Aim: find the biaxial strain in the (0001) plane at which Zn12WMo (R-3m) has a mean nearest-neighbour distance of 2.64 Å, within 0.01 Å. The runs use PBE in VASP. We can run at -4.5, -3, -1.5 and 0 % and at no other settings.

A first calculation at 0 % comes out at 2.73 Å. Current result too high. Physically, stretching a crystal usually moves its atoms apart. That points towards −1.5 %, which returns 2.68 Å. On a straight line through the last two results, the target would lie at about −2.7 %. The nearest setting to hand is −3 %. It gives 2.64 Å. Inside the tolerance, so no further runs are needed. Three runs in all.